### Finding a target density of states near the Fermi level among crystals of space group P6/mmm

One candidate at a time, the density of states near the Fermi level of 15 crystals of space group P6/mmm is calculated with LDA in Quantum ESPRESSO until one comes to 0.13 states/eV per atom, within 0.03 states/eV per atom. The structures used here come from an earlier relaxation with PBEsol.

The mean atomic mass of each candidate is already known and is listed below.

| candidate | mean atomic mass (u) |
|---|---|
| CoSi2 | 38.37 |
| TaMo2B6 | 48.63 |
| LaHg5 | 190.31 |
| CrB2 | 24.54 |
| RbC8 | 20.17 |
| CsC8 | 25.44 |
| LiC6 | 11.29 |
| CaGe2 | 61.78 |
| AlB2 | 16.20 |
| KC8 | 15.02 |
| ScB2 | 22.19 |
| LaIr3B2 | 122.86 |
| YIr3B2 | 114.53 |
| LaZn5 | 77.63 |
| TaW2B6 | 68.17 |

For crystals of space group P6/mmm, previous results link a higher mean atomic mass to a higher density of states near the Fermi level in most cases, which informs the next choice.

The first candidate is LaHg5, with a calculated density of states near the Fermi level of 0.47 states/eV per atom. Too high. The next choice is YIr3B2, whose mean atomic mass is lower at 114.53 u. It yields 0.31 states/eV per atom. A straight line through the last two results puts the target at a mean atomic mass of about 29.28 u. Of the remaining candidates, CsC8 comes nearest, with 25.44 u. It gives 0.22 states/eV per atom. To bring the value down, LiC6 is taken next, with a lower mean atomic mass of 11.29 u. It gives 0.16 states/eV per atom. It matches the target of 0.13 states/eV per atom. Search complete after four runs.